This report covers a search among 12 crystals of space group R-3 that contain oxygen for a volume per atom of 14.898 Å³ within 0.200 Å³. Each candidate is calculated separately with r2SCAN in the unnamed code.

The known mean atomic mass of each candidate is listed below.

| candidate | mean atomic mass (u) |
|---|---|
| La2MgMnO6 | 45.3 |
| Sr6Li2SbAsO12 | 42.2 |
| LiTaO3 | 47.2 |
| TiNiO3 | 30.9 |
| VNiO3 | 31.5 |
| CaGeO3 | 32.1 |
| KNbO3 | 36.0 |
| GaIn3O6 | 51.0 |
| AlCuC2O6 | 21.1 |
| SrHfO3 | 62.8 |
| TiFeO3 | 30.3 |
| MoSiH2O6 | 22.2 |

For crystals of space group R-3 that contain oxygen, earlier results link a higher mean atomic mass to a mostly larger volume per atom. The next candidate is chosen on that basis.

1. Run 1: CaGeO3, 11.578 Å³.
2. Too low. Moving to a higher mean atomic mass, GaIn3O6 (51.0 u) is calculated and yields 12.387 Å³.
3. The result is too low. SrHfO3, with a higher mean atomic mass (62.8 u), follows and gives 14.795 Å³.

This crystal meets the target, and no further candidates need to be checked.